At what pressure does Be2PtRu (P4/mmm) reach a Fermi velocity of 5.244 ×10⁵ m/s, to within 0.010 ×10⁵ m/s? To find out, we run r2SCAN+rVV10 calculations in the unnamed code at several settings. Only the following settings are available for runs: 0, 2, 4, 6 and 8 GPa.

To begin, we calculate at 0 GPa. The result is 5.142 ×10⁵ m/s. With the first run at the end of the range already too low, every remaining candidate lies on one side. The workflow picks 2 GPa and obtains 5.195 ×10⁵ m/s.

From the last two runs, a linear estimate lands at about 3.8 GPa. The closest setting we have is 4 GPa. There the value is 5.247 ×10⁵ m/s. Since the value is within the tolerance, the workflow stops at this point.

The table below lists every run described above, in the order they were carried out.

```
pressure (GPa),mean Fermi velocity (×10⁵ m/s)
0,5.142
2,5.195
4,5.247
```